### Locating the strain along [001] under uniaxial stress that yields a desired maximum zone-centre phonon frequency without LO shift for SrCaO4 (I422)

For SrCaO4 (I422), we vary the strain along [001] under uniaxial stress until the maximum zone-centre phonon frequency without LO shift matches 876.86 cm⁻¹ to within 0.90 cm⁻¹, calculated with PBEsol in the unnamed plane-wave code. Only the settings -1.5, 0, +1.5 and +3 % are admissible for the calculations.

The first run, at 0 %, gives 875.11 cm⁻¹.

Too low, but a single point leaves the direction open, so a second run follows at +1.5 %. It yields 870.21 cm⁻¹.

The wrong direction was taken, so the next run lies on the other side, at -1.5 %. It gives 879.79 cm⁻¹.

The target of 876.86 cm⁻¹ lies between the results for the neighbouring settings -1.5 % and 0 %, but neither is within the tolerance. The closest is 0 %, with 875.11 cm⁻¹. Linear interpolation between the two places the target at about -0.6 %.